## Target band gap: a search through crystals of space group Immm that contain chlorine

Which of 10 crystals of space group Immm that contain chlorine reaches a band gap of 2.38 eV? A deviation of up to 0.20 eV is accepted. The candidates are calculated one after the other, using PBEsol in GPAW. The candidates and their known mean atomic masses are as follows.

```
candidate    mean atomic mass (u)
Ag5Br2Cl3                    80.6
Ca2Hf2SiCl5                  64.2
Cu5Br2Cl3                    58.4
K3Na2Cl5                     34.1
Au5Br2Cl3                   125.1
Ca2Hf2SnCl5                  73.3
Li2AgCl3                     38.0
Ba2Hf2SiCl5                  83.7
Rb2CdI3Cl                    99.9
Na5Br2Cl3                    38.1
```

Earlier results cover crystals of space group Immm that contain chlorine. Within this group, the band gap is mostly smaller when the mean atomic mass is higher. This trend guides the next choice.

The first calculation is for Ag5Br2Cl3. The result is 0.57 eV.

The last result is too low. A crystal with a lower mean atomic mass is next. This is Cu5Br2Cl3, with a mean atomic mass of 58.4 u. It gives 0.24 eV.

The result for Cu5Br2Cl3 moved away from the target. This goes against the rule of thumb. The mean atomic mass is not all that counts. Since the value is too low, Li2AgCl3 follows. Its mean atomic mass of 38.0 u is lower. The calculation gives 2.48 eV.

This crystal matches the target of 2.38 eV. The search is complete after three runs.